Search among crystals of space group I-4 for a given effective electron mass

Using PBEsol in GPAW 26.7.0, the effective electron mass is calculated for candidates from 9 crystals of space group I-4 in turn until one lies within 0.020 mₑ of 0.113 mₑ. Earlier calculations give the minimum direct gap for every candidate, as shown in the following table.

<table>
<tr><th>candidate</th><th>minimum direct gap (eV)</th></tr>
<tr><td>CaGa2Se4</td><td>2.143</td></tr>
<tr><td>NaLiIn2Se4</td><td>1.532</td></tr>
<tr><td>LiAl2AgTe4</td><td>1.778</td></tr>
<tr><td>ZrHfGeSnO8</td><td>3.572</td></tr>
<tr><td>BaCaWMoO8</td><td>3.773</td></tr>
<tr><td>MgAg2SnS4</td><td>0.667</td></tr>
<tr><td>CaAl2Se4</td><td>2.905</td></tr>
<tr><td>LiGa2CuSe4</td><td>0.892</td></tr>
<tr><td>CaIn2Se4</td><td>1.708</td></tr>
</table>

Earlier results for crystals of space group I-4 show that those with a larger minimum direct gap mostly have a larger effective electron mass. This guides the choice of the next candidate.

For the first candidate, NaLiIn2Se4, the effective electron mass comes out as 0.208 mₑ.

To bring the value down, LiGa2CuSe4 is calculated next, with a smaller minimum direct gap of 0.892 eV. It yields 0.118 mₑ.

With this result the target of 0.113 mₑ is met, and the search stops after two runs.